### Finding the pressure that gives ZnS (zinc blende) a target band gap

This search asks at which pressure the band gap of ZnS (zinc blende) reaches 2.269 eV, within 0.010 eV. WC calculations in ABINIT answer it. Runs exist only at the following settings: 0, 1.5, 3 and 4.5 GPa.

At 0 GPa, the first calculation yields 2.046 eV.

The search opens at the extreme setting, and the result falls short of the target. Settings on one side are all that is left, and the next run, at 3 GPa, yields 2.197 eV.

A straight line through the last two runs reaches the target at about 4.4 GPa. The nearest available setting is 4.5 GPa, which gives 2.264 eV.

This value falls within the tolerance of the target, so the search ends here after three runs.